Among 16 films with (100) faces that contain antimony, I looked for one with an ionisation energy of 5.202 eV within 0.020 eV, calculating the ionisation energy with r2SCAN in GPAW for one candidate at a time.

The following table gives the previously calculated band gap for each candidate.

```
candidate        crystal structure    film  band gap (eV)
In3SbAsP(100)                 Imm2   4.4 Å           1.26
Al4InSb4P(100)                 I-4   9.6 Å           0.66
Al2GaSbAs2(100)              I-4m2   4.2 Å           1.51
Al3Ga2Sb5(100)                Imm2   6.5 Å           0.29
CdSb2(100)                  Pna2_1  22.7 Å           1.04
B3Sb2As(100)                  Imm2   7.2 Å           0.56
AlGa2Sb3(100)                I-4m2   8.8 Å           0.92
NaSbO3(100)                   Pnma   5.5 Å           1.90
Ga2InSbAs2(100)               Imm2   6.3 Å           0.47
Al2Ga3Sb5(100)                Imm2   4.3 Å           1.43
Al4GaSb5(100)                 Imm2   8.7 Å           1.02
AlIn2SbAs2(100)               Imm2   8.7 Å           1.27
AlIn2Sb3(100)                I-4m2   6.8 Å           0.35
In3SbAs2(100)                I-4m2   6.6 Å           0.49
In5Sb3P2(100)                 Imm2   8.9 Å           1.28
Li2InSbSe4(100)              I-4m2   5.6 Å           0.94
```

The choice of candidates was guided by earlier results for films with (100) faces that contain antimony, in which a larger band gap was mostly accompanied by a higher ionisation energy.

1. I started the search with Al3Ga2Sb5(100), whose ionisation energy came out as 5.032 eV.
2. That is too low. Moving to a larger band gap, I calculated In3SbAs2(100), whose band gap is 0.49 eV, and found 4.895 eV.
3. The calculation for In3SbAs2(100) departs from the rule of thumb, moving away from the target. Other factors besides the band gap evidently play a role. I proceeded with the search. With the result too low, I selected AlGa2Sb3(100), which has a larger band gap of 0.92 eV. It yielded 4.909 eV.
4. With the result too low, I selected In5Sb3P2(100), which has a larger band gap of 1.28 eV. It yielded 5.032 eV.
5. Drawing a straight line through the two most recent points, I expect the target at a band gap of roughly 1.78 eV. I therefore calculated NaSbO3(100), whose band gap of 1.90 eV is the closest left, and obtained 6.369 eV.
6. A straight line through the last two results puts the target at a band gap of about 1.36 eV. Of the remaining candidates, Al2Ga3Sb5(100) comes closest, at 1.43 eV, and it gave 5.190 eV.

With 5.190 eV, Al2Ga3Sb5(100) lies within the tolerance of the target. The search took six runs.